Selecting a crystal from crystals that contain nitrogen by its band gap

Among 12 crystals that contain nitrogen, the workflow searches for one with a band gap of 2.093 eV within 0.100 eV. The band gap is obtained from PBEsol calculations in GPAW, one candidate at a time. Before these calculations, the structures had been relaxed with a different method, r2SCAN. The following table gives the mean atomic mass of every candidate, which is known in advance.

| candidate | mean atomic mass (u) |
|---|---|
| Sc2AlN3 (C2/m) | 26.49 |
| Sc3Al3Ga2N8 (Cmm2) | 29.21 |
| Ta3NbN4O4 (Cm) | 62.98 |
| Nb2CN (P4/mmm) | 52.96 |
| Al3InN4 (Pm) | 31.47 |
| TaN (NiAs type) | 97.48 |
| YScAlN3 (C2/m) | 33.81 |
| ScInN2 (P3m1) | 46.95 |
| InAlN2 (P3m1) | 42.45 |
| MgBe2N2 (P-3m1) | 14.07 |
| AlGaIn4N6 (Cm) | 53.34 |
| ZnSnN2 (Ima2) | 53.03 |

In earlier results for crystals that contain nitrogen, the band gap mostly falls as the mean atomic mass rises, so that a higher mean atomic mass goes with a smaller band gap. The candidates are chosen accordingly. For the first candidate, Ta3NbN4O4, the calculation gives 1.970 eV. Since the value is too low, a candidate with a lower mean atomic mass is chosen next. This is AlGaIn4N6, whose mean atomic mass is 53.34 u, and its result is 0.642 eV. The value for AlGaIn4N6 went in the wrong direction, despite what the mean atomic mass suggested. The mean atomic mass alone does not fix the result, so the search carries on. Because the value is too low, the search turns to Sc3Al3Ga2N8, which has a lower mean atomic mass (29.21 u). The calculation gives 2.544 eV. By a straight line through the two latest results, the target lies near a mean atomic mass of 34.93 u. So next is YScAlN3, at 33.81 u: 0.286 eV. Because the value is too low, the search turns to Al3InN4, which has a lower mean atomic mass (31.47 u). The calculation gives 2.104 eV. The search is complete after five runs, because this crystal matches the target within the tolerance.